Which of 14 crystals that contain tin has a longitudinal speed of sound of 5.036 km/s, within 0.100 km/s? The longitudinal speed of sound is calculated with LDA in SIESTA, one candidate at a time.

In the following table, the mean nearest-neighbour distance known from earlier calculations is shown for each candidate.

```
candidate         structure  mean nearest-neighbour distance (Å)
GeSn                   Pmma                               2.5866
MgZnSn2O6                R3                               2.0234
SiGeSn2O8             I-4m2                               1.7604
Sn3Te2Se              P-3m1                               3.0655
SnS                 WC type                               2.8761
SnPbC2                P-4m2                               2.2090
BaSnO3     cubic perovskite                               2.2262
SnO2                 rutile                               2.0623
Sr2ZrSnO6              C2/m                               2.1434
Ba2TiSnO6             Fm-3m                               2.1439
BaSnSO6               F-43m                               1.8588
SnS2                  Fd-3m                               2.5743
CdSn5O6                  Cm                               2.1907
Mg3Sn            Cu3Au type                               3.1162
```

Earlier results for crystals that contain tin show that a larger mean nearest-neighbour distance mostly goes with a lower longitudinal speed of sound. This is used to guide the choice of candidates.

For SnO2, the first candidate, a longitudinal speed of sound of 6.500 km/s is calculated. Since the result is too high, a larger mean nearest-neighbour distance is required. The candidate SnS2 (2.5743 Å) gives 4.298 km/s. Too low a value calls for a smaller mean nearest-neighbour distance, and SnPbC2, with 2.2090 Å, is calculated next, yielding 4.940 km/s. This is the crystal that was sought, and the search ends after three runs.